The question addressed was at which share of Se replaced by S the volume per atom of NbW3Te4Se4 (Pm) attains 22.0 Å³, within 0.1 Å³. It was answered by PBE+D3(BJ) calculations performed with VASP. Runs are available at 0, 25, 50, 75 and 100 % only.

A first calculation was made at 0 %, yielding 22.3 Å³. A value above the target was obtained in the first run, which used a setting at one end of the range. The search is therefore continued on the one remaining side, with 25 %. The result is 22.0 Å³. The tolerance is met, and the search is concluded with two runs in total.